One candidate at a time, HSE06 calculations in VASP give the band gap of 10 crystals that contain sulfur until one reaches 2.3 eV, within 0.1 eV. All crystals were relaxed with r2SCAN first.

The mean atomic mass is already known for every candidate:

```
candidate           mean atomic mass (u)
Rb2Co3S4 (Fmmm)                       53
Sn6Te2SeS3 (C2/m)                     95
Zn2TeS (P3m1)                         73
HgPbSeS (Pmm2)                       130
TlS (I4/mcm)                         118
Ta2S5 (I4/mmm)                        75
B2CS (I-42d)                          16
Ag2S (Cmcm)                           83
LaCS (C2/m)                           61
La2ScAlS6 (P4/mmm)                    54
```

For crystals that contain sulfur, a higher mean atomic mass has mostly come with a smaller band gap in earlier results, and the choice uses this. To begin, Sn6Te2SeS3 was calculated. It gives 0.0 eV. The last result is below the target, so the search moves to a lower mean atomic mass. B2CS, with 16 u, gives 2.2 eV. Done in two runs: this crystal is the one that was looked for.